Finding the biaxial strain in the (11-20) plane at which GaN (wurtzite) reaches a target volume per atom

Calculations with rSCAN in GPAW were used to determine the biaxial strain in the (11-20) plane at which GaN (wurtzite) attains a volume per atom of 12.3 Å³, within 0.1 Å³. Within this study, runs can be made at 0, +1.2, +2.4 and +3.6 % and at no other setting.

Starting from 0 %, we obtain 11.7 Å³.

At this stage the result was too low. It is known that stretching a crystal usually gives it more volume, so +1.2 % was chosen next, giving 11.9 Å³.

The linear estimate from the last two runs is about +3.6 %. Choosing the nearest setting, +3.6 %, gives 12.3 Å³.

This lies within the tolerance, and the search for 12.3 Å³ ended after three runs.

All calculations from this search appear in the following table, in the order in which they were run.

```
strain (%),volume per atom (Å³)
0,11.7
1.2,11.9
3.6,12.3
```